### Required thickness of a film with (100) faces for a given surface energy of TeO2 (P2_12_12_1)

Goal: find the thickness of a film with (100) faces that brings the surface energy of TeO2 (P2_12_12_1) to 0.48 J/m² within 0.01 J/m², using MACE-MPA-0 calculations in MACE. I can run the calculation at 4.3, 6.4, 8.6 and 10.7 Å and at no other setting.

The first run, at 8.6 Å, gives 0.45 J/m². Too low. A single run gives no direction, so I added a run at 6.4 Å and got 0.42 J/m².

The change went the wrong way, so the next setting is 10.7 Å, on the opposite side. It yields 0.49 J/m². This is close enough to the target of 0.48 J/m², and the search ends after three runs.

For reference, I have collected all runs in the table that follows, in the order in which they were made.

```
thickness (Å)  surface energy (J/m²)
8.6                             0.45
6.4                             0.42
10.7                            0.49
```